The task is to find which of 11 films with (10-10) faces has an ionisation energy of 4.80 eV, within 0.07 eV. The ionisation energy is computed with r2SCAN in GPAW, one candidate at a time. The table below lists the band gap of each candidate, taken from earlier calculations.

| candidate | crystal structure | film | band gap (eV) |
|---|---|---|---|
| KAgBr2(10-10) | P-3m1 | 14.7 Å | 2.6 |
| HgSe(10-10) | P3_121 | 9.8 Å | 1.5 |
| ZrSiC2(10-10) | P6_3mc | 8.5 Å | 0.2 |
| SiGe(10-10) | P6_3mc | 13.6 Å, H-capped | 0.8 |
| Ge3Sn(10-10) | P-3m1 | 10.8 Å, H-capped | 0.5 |
| BP(10-10) | wurtzite | 11.0 Å | 0.7 |
| CdTe(10-10) | wurtzite | 11.9 Å | 1.6 |
| GaSb(10-10) | wurtzite | 15.2 Å | 0.7 |
| InSb(10-10) | wurtzite | 8.0 Å | 1.0 |
| MgS(10-10) | wurtzite | 10.5 Å | 3.8 |
| AlAs(10-10) | wurtzite | 13.9 Å | 1.8 |

Earlier results for films with (10-10) faces show that those with a larger band gap mostly have a higher ionisation energy. We use this to guide the choice of the next candidate. Starting with AlAs(10-10), we obtain 5.58 eV. Since the value is too high, the next choice is InSb(10-10), whose band gap of 1.0 eV is smaller. It yields 4.81 eV. This is close enough to the target, and the search among the candidates ends here after two runs.